## Finding the strain along [11-20] under uniaxial stress that gives AlN (wurtzite) a set band gap

The task was to find the strain along [11-20] under uniaxial stress that brought the band gap of AlN (wurtzite) to 5.86 eV, within 0.01 eV. Calculations were done with G0W0@PBEsol in VASP. All structures had first been relaxed with PBEsol. Only the settings -2.25, -1.5, -0.75 and 0 % were accessible to the calculations.

The first run, at 0 %, gave 5.76 eV. Because the first run, at an extreme setting, already gave a value that was too low, the search could only move in one direction. -1.5 % came next and gave 5.88 eV. The target lay between the results at -1.5 % and 0 %, so the next run was at -0.75 %, between them. It gave 5.82 eV. The target of 5.86 eV fell between the results of two adjacent settings, -1.5 % and -0.75 %. Neither was within the tolerance, so the search found no setting. The closest result, 5.88 eV, came from -1.5 %. A linear estimate placed the target near -1.25 %.